We look for the biaxial strain in the (0001) plane that brings the minimum direct gap of ScAlGa2O6 (R3) to 4.430 eV, within 0.020 eV, using PBEsol calculations in Quantum ESPRESSO 7.5. Only the settings -2.25, -1.5, -0.75 and 0 % are available for runs.

The first run, at -0.75 %, gives 4.390 eV. The result falls short of the target. A second run, at -1.5 %, shows the direction and gives 4.476 eV. Result: no setting qualifies. The neighbours -1.5 % and -0.75 % bracket 4.430 eV without reaching the tolerance. -0.75 % is nearer, with 4.390 eV. On a straight line between them, 4.430 eV is reached at about -1.10 %.